## Searching tin-doped crystals that contain nitrogen for a chosen maximum gap near the Fermi level

Here the task was to find, among 14 tin-doped crystals that contain nitrogen, a crystal with a maximum gap near the Fermi level of 4.35 eV (tolerance 0.10 eV). We worked through them one by one with r2SCAN calculations in the unnamed plane-wave code. Earlier calculations had already given us the change in volume per atom of all the candidates. They are listed here.

```
candidate   crystal structure                                                             defect  change in volume (%)
ScAlIn2N4                P2/m  Sn-doped, −1% biaxial strain in the (001) plane, cell of 32 atoms                 0.699
Si3N4                    P31c                                         Sn-doped, cell of 28 atoms                 4.330
GaAlN2                   P3m1                                         Sn-doped, cell of 32 atoms                 3.574
V3Bi3N8                    Pm                                         Sn-doped, cell of 28 atoms                 0.700
MgSiN2                 Pna2_1                                         Sn-doped, cell of 32 atoms                 3.573
AlGaB4N6                   Cm                                         Sn-doped, cell of 72 atoms                 1.867
Mg2PN3                 Cmc2_1                                         Sn-doped, cell of 72 atoms                 2.412
AlGa2In3N6               P3m1                                         Sn-doped, cell of 36 atoms                 1.842
Si2CN4                   Aea2                                         Sn-doped, cell of 28 atoms                -2.593
YSc4InN6                   Cm                                         Sn-doped, cell of 24 atoms                 0.434
Hf2CN4                  P-3m1                                         Sn-doped, cell of 28 atoms                 0.697
YScInN3                  Imm2                                         Sn-doped, cell of 54 atoms                -0.149
ScAl2In3N6               P31m                                         Sn-doped, cell of 36 atoms                 0.486
Ta3N5                    Cmcm                                         Sn-doped, cell of 48 atoms                 0.655
```

Among tin-doped crystals that contain nitrogen, earlier results showed a larger change in volume per atom mostly going with a larger maximum gap near the Fermi level, and that guided which candidate we picked.

The search began with Sn-doped YScInN3, at 1.64 eV. To bring the value up, the next pick had a larger change in volume per atom. It was Sn-doped GaAlN2, whose change in volume per atom was 3.574 %, and the result was 2.54 eV. Since the result was below the target, we moved to a larger change in volume per atom and took Sn-doped Si3N4 (4.330 %), which gave 4.35 eV. That matched the target of 4.35 eV, and the search ended after three runs.